Effect of strain along [111] under uniaxial stress on the minimum direct gap of AlN (zinc blende), with a target value in view

At which strain along [111] under uniaxial stress does the minimum direct gap of AlN (zinc blende) reach 5.30 eV, within 0.01 eV? I answer this with G0W0@PBE calculations in ABINIT. The crystal structures were relaxed beforehand with PBEsol. Available settings: 0, +0.8, +1.6 and +2.4 %. Calculations at other settings are not possible.

The first run, at 0 %, gives 5.57 eV. My first run used the setting at one end of the range, and its result came out too high. That leaves only settings on one side, so I ran +1.6 % next, which gives 5.40 eV.

Drawing a straight line through the last two results puts the target near +2.54 %. At +2.4 %, the nearest setting, I obtain 5.30 eV. It matches the target of 5.30 eV within the tolerance. Search complete.